At which biaxial strain in the (11-20) plane does the mean nearest-neighbour distance of GaAlN2 (P3m1) come to 1.918 Å, within 0.002 Å? We answered this with PBE calculations in GPAW. Only -1, 0, +1 and +2 % are available as settings for the runs.

A first calculation at 0 % yields 1.929 Å.
The current result is too high. Because stretching a crystal usually moves its atoms apart, the search moved to −1 %, which gave 1.918 Å.
The target was 1.918 Å, and this result is within the tolerance. The search ended after two runs.